For Y2ZrO5 (C2/c), the biaxial strain in the (001) plane is adjusted until the calculated minimum direct gap lies within 0.01 eV of 4.33 eV. All runs use PBEsol in ABINIT 10.8.3. Runs can be performed at 0, +0.75, +1.5 and +2.25 %, and at no other setting.

The search begins at 0 %, where the value obtained is 4.39 eV. With +0.75 %, the next run gives 4.37 eV. This setting was chosen because the first run, made at the outermost available setting, gave a value above the target, which leaves settings on one side only. A straight line through the last two runs reaches the target at about +2.25 %. The nearest available setting is +2.25 %, which gives 4.30 eV. Assuming a straight line through the last two results, the target lies near +1.61 %. The run is made at the closest available setting, +1.5 %, and gives 4.35 eV. Between the neighbouring settings +1.5 % and +2.25 % the result passes 4.33 eV, yet both results lie outside the tolerance. The best available setting is +1.5 %, giving 4.35 eV. A linear estimate puts the target at roughly +1.80 %.